For ZrHf2TiO8 (Pmm2), the pressure is varied until the minimum direct gap is 3.849 eV within 0.007 eV. Each run is an HSE06 calculation in VASP. Structures were relaxed beforehand with PBE. We can run at 0, 5, 10 and 15 GPa, nothing in between.

Starting at 0 GPa: 3.796 eV.

Result too low at the extreme setting used first. Only one side is left to try, starting with 5 GPa: 3.848 eV.

The run at 5 GPa gives 3.848 eV, which meets the target. Total: two runs.